## Which of the crystals of four elements has the wanted Young's modulus

This search looks among 13 crystals of four elements for one with a Young's modulus of 238.49 GPa, within 8.00 GPa. Candidates are calculated one by one with MACE-MPA-0 in MACE. We start from known values of the volume per atom. Earlier calculations give them for all candidates, as listed below.

\begin{tabular}{lrr}
\hline
candidate & structure & volume per atom (Å³) \\
\hline
BaCaTi2O6 & P4mm & 12.9 \\
TiSi2GeO8 & Pm & 9.1 \\
NiAuPdSn & P3m1 & 19.0 \\
BiSb2As5Te6 & Pm & 29.3 \\
ZnCu2GeTe4 & Aem2 & 28.4 \\
AlGa3SbAs3 & Cm & 25.0 \\
Al4BiSbAs2 & R3m & 27.0 \\
KLi2AuO2 & Ama2 & 15.6 \\
Si2Ge3Pb2C & Fmm2 & 22.7 \\
Li2TaNbO6 & R-3 & 11.0 \\
HfTiGa2As2 & C2 & 16.7 \\
CaGa2Si2O8 & P-3c1 & 13.8 \\
BaCaTi2O6 & Cmcm & 12.4 \\
\hline
\end{tabular}

Earlier results for crystals of four elements show a trend. Those with a larger volume per atom mostly have a lower Young's modulus. We use this to guide the choice. BiSb2As5Te6 is the first candidate. It gives 40.32 GPa. The value falls short of the target. KLi2AuO2, whose volume per atom is smaller at 15.6 Å³, is calculated next. It gives 17.94 GPa. For KLi2AuO2, the value moved away from the target. The rule of thumb fails here, and the volume per atom alone does not decide the result. The search continues. Since the value is too low, we move to a smaller volume per atom. The candidate is TiSi2GeO8 (9.1 Å³), which gives 381.48 GPa. By a linear estimate, the target needs a volume per atom of about 11.7 Å³. Among the remaining crystals, Li2TaNbO6 is closest at 11.0 Å³. Its result is 233.68 GPa. The result is close enough to the target of 238.49 GPa. This crystal is the answer, found after four runs.